# Selecting crystals that contain tin by effective electron mass

Among 9 crystals that contain tin, one with an effective electron mass of 0.47 mₑ within 0.01 mₑ is sought. r2SCAN calculations in VASP treat one candidate at a time.

The table lists the band gap of every candidate, taken from earlier calculations.

| candidate | band gap (eV) |
|---|---|
| HfSn3O8 (P2) | 3.026 |
| ZnSnO3 (R3c) | 1.956 |
| Si4GeSnN8 (Pm) | 3.296 |
| Ba4Sn5PbO15 (P4/mmm) | 1.676 |
| GeSnS4 (P222_1) | 2.650 |
| BaSrZrSnO6 (F-43m) | 5.055 |
| NaSn2BiO6 (P4mm) | 2.055 |
| Cd2Sn3O8 (C2/m) | 1.833 |
| SnP2H5CI3 (Amm2) | 1.262 |

Among crystals that contain tin, a larger band gap has mostly gone with a larger effective electron mass in earlier results. The choice of the next candidate relies on this, within crystals that contain tin only.

First candidate: Ba4Sn5PbO15, giving 0.22 mₑ. The result falls short of the target. Next is BaSrZrSnO6, whose band gap is larger at 5.055 eV, and it gives 0.46 mₑ. This matches the target of 0.47 mₑ within the tolerance, so the crystal is the one looked for.